Using PBEsol in the unnamed plane-wave code, I searched for the biaxial strain in the (0001) plane that brings the volume per atom of ScGaN2 (R-3m) to 10.351 Å³, within 0.020 Å³. The settings are limited to -1, -0.5, 0, +0.5 and +1 %, so any run has to use one of them.

At 0 %, the first run gave 10.265 Å³.

The current value is too low. Stretching a crystal usually gives it more volume, so I chose +0.5 % as the next setting. It gave 10.343 Å³.

Since this lies within the tolerance, no further runs were needed. The search took two runs in total.